Using the unnamed code with r2SCAN+SOC, I determine which of 8 crystals that contain arsenic has an elastic constant C12 of 41.96 GPa, to within 0.40 GPa, by calculating one candidate after another. Earlier calculations give the following volume per atom for the candidates.

| candidate | structure | volume per atom (Å³) |
|---|---|---|
| Ga7Sb3As4 | R3 | 25.191 |
| In4SbAsP2 | R3m | 28.662 |
| GaInSbAs | R3m | 28.672 |
| Ga4SbAsP2 | R3m | 22.908 |
| InAs | rock salt | 22.921 |
| Sr3BiAs | Pm-3m | 40.247 |
| GaInBiAs | R3m | 30.283 |
| Al4SbAsP2 | R3m | 23.168 |

I guide the choice by a trend seen in earlier results for crystals that contain arsenic: those with a larger volume per atom mostly have a lower elastic constant C12.

1. I begin with InAs and obtain an elastic constant C12 of 34.38 GPa.
2. With the result below the target, I go to a smaller volume per atom and calculate Ga4SbAsP2 (22.908 Å³). It gives 41.92 GPa.

This crystal is the one I was looking for, so the search ends here.